## Locating the biaxial strain in its plane at which SnSb2Te2S2 (single layer) attains a given mean nearest-neighbour distance

At which biaxial strain in its plane does the mean nearest-neighbour distance of SnSb2Te2S2 (single layer) come to 2.9470 Å, to within 0.0020 Å? This question is addressed through revPBE calculations carried out in GPAW 26.7.0. It should be noted that results can be obtained only at 0, +1, +2 and +4 %.

The initial run was made at +1 % and produced 2.9148 Å. The value obtained so far is too low. Since stretching a crystal usually moves its atoms apart, the next run was made at +2 %, which gives 2.9249 Å. On a straight-line estimate through the last two results, the target lies at about +4.2 %. The next run was therefore made at +4 %, the nearest possible setting, and gave 2.9460 Å. This lies within the tolerance of the target, and the search is concluded after three runs.